A crystal with the wanted band gap among crystals of space group Pmm2

The question was which of 12 crystals of space group Pmm2 has a band gap of 1.178 eV, within 0.090 eV. I calculated the band gap one candidate at a time with LDA in GPAW. Before these calculations, I relaxed the structures with PBEsol.

The table gives the mean atomic mass, known beforehand, for each candidate.

| candidate | mean atomic mass (u) |
|---|---|
| InCuSn2O6 | 51.18 |
| Ti5W3Si6Ge2 | 69.04 |
| Zr3TiS8 | 48.17 |
| HfSi3Ge3C | 61.58 |
| Zr3TiO8 | 37.46 |
| Ca3AsP | 45.23 |
| CaZrTiPbO6 | 48.24 |
| Cs2TaNbO6 | 63.57 |
| MgZnHg2Te4 | 125.16 |
| Ga2CuSn | 80.43 |
| ZrTi2TaSi4 | 60.03 |
| Zr3TiSe8 | 79.44 |

Earlier results for crystals of space group Pmm2 show that those with a higher mean atomic mass mostly have a smaller band gap, so I used that to guide the choice. Starting with InCuSn2O6, I got a band gap of 0.000 eV. To bring the value up, I chose Zr3TiO8, with a lower mean atomic mass of 37.46 u, and it gave 2.646 eV. A linear estimate from the last two results gives a mean atomic mass of about 45.07 u. The nearest candidate still left was Ca3AsP (45.23 u), which gave 1.115 eV. This one fits, and the search ended after three runs.